Adjusting biaxial strain in the (010) plane to reach a chosen volume per atom in AlAg (Pmmn)

Goal: a volume per atom of 16.98 Å³ (within 0.02 Å³) for AlAg (Pmmn), to be reached by adjusting the biaxial strain in the (010) plane. All runs used PBE in VASP. The runs were limited to -1.2, 0, +1.2 and +2.4 %. No other settings were possible.

First run at 0 %: 16.83 Å³. The value so far was too low. Since stretching a crystal usually gives it more volume, the next run used +2.4 %, on the side this pointed to, and gave 17.06 Å³. The last two results, joined by a straight line, put the target near +1.6 %. The next run was at +1.2 %, the closest available, and gave 16.97 Å³. This result was close enough to the target of 16.98 Å³, within the tolerance, and the search was finished.